Using VASP with r2SCAN+D3(BJ), candidates from 14 crystals of three elements are calculated one by one until one has a minimum direct gap of 2.46 eV within 0.05 eV.

Already known for every candidate is its mean atomic mass, given here.

```
candidate          mean atomic mass (u)
AgGaS2 (R3m)                      60.43
MoSeS (C2/m)                      68.99
P8Se11O (P1)                      56.62
InAlSb2 (P3m1)                    96.33
In4Se3S3 (P2/m)                   79.24
Sb4Se3S3 (P2_1/m)                 82.01
NbBiC2 (P6_3mc)                   81.48
HfPtS4 (P3m1)                     83.64
CuC2N3 (Cmcm)                     21.60
HgSnSe2 (R3m)                    119.31
HfPtS4 (C2/m)                     83.64
InCuBr4 (C2/m)                    83.00
Sb2TeS2 (I4_1md)                  87.05
ZnGa2S4 (R-3m)                    47.58
```

Among crystals of three elements, earlier results show that a higher mean atomic mass mostly goes with a smaller minimum direct gap, and the choice follows this.

Starting with HgSnSe2 gives 0.55 eV. Too low. Turning to a lower mean atomic mass, the next candidate is ZnGa2S4 (47.58 u), which gives 1.71 eV. With the value too low, CuC2N3 is tried next for its lower mean atomic mass of 21.60 u. Result: 2.43 eV. The search ends here, after three runs: this crystal meets the target, 2.46 eV.